### Crystals of three elements: a search by density

Which of 10 crystals of three elements has a density of 8.975 g/cm³, within 0.400 g/cm³? I calculate the density with PBEsol in VASP, one candidate at a time.

The mean atomic mass is known for all candidates. The table below shows it.

| candidate | structure | mean atomic mass (u) |
|---|---|---|
| Pd3Bi2Te2 | R-3m | 141.8 |
| K3SbS4 | I-43m | 45.9 |
| LuZnSn | half-Heusler | 119.7 |
| Ta7CrN8 | P-3m1 | 89.4 |
| B5SbAs4 | R3m | 47.5 |
| CaSnO2 | Pmma | 47.7 |
| Zn2TeSe | Pm | 84.3 |
| Zn6TeS5 | P31m | 56.7 |
| Ta3VN2 | P3m1 | 103.6 |
| MgNb2O6 | P-42_1m | 34.0 |

Among crystals of three elements, earlier results show that a higher mean atomic mass mostly comes with a higher density. So I use the mean atomic mass to decide which candidate to try. I begin the search with CaSnO2 and obtain 5.212 g/cm³. This is too low, so I take a crystal with a higher mean atomic mass next: Zn2TeSe, whose mean atomic mass is 84.3 u. It gives 5.588 g/cm³. The result is below the target. I therefore choose LuZnSn, with a higher mean atomic mass of 119.7 u, and get 8.969 g/cm³. It matches the target of 8.975 g/cm³ within the tolerance, so this is the crystal I was looking for.